We sought the pressure at which the minimum direct gap of AlB3N4 (C2/m) reaches 3.1 eV, within 0.1 eV, using PBE+D3 calculations in GPAW 26.7.0. Before these calculations, the structures were relaxed with r2SCAN+D3(BJ), which is a different method. The accessible settings are restricted to 0, 2, 4 and 6 GPa.

We started at 4 GPa and obtained 2.2 eV. The result fell short of the target. A second run at 2 GPa was needed to see which way to move, and it gave 2.3 eV.

The direction was right, but the step too small. We therefore continued to 0 GPa and obtained 3.1 eV. This lies within the tolerance of the target value. No further runs are needed.

The table below lists all runs described above in the order in which they were performed.

```
pressure (GPa)  minimum direct gap (eV)
4                                   2.2
2                                   2.3
0                                   3.1
```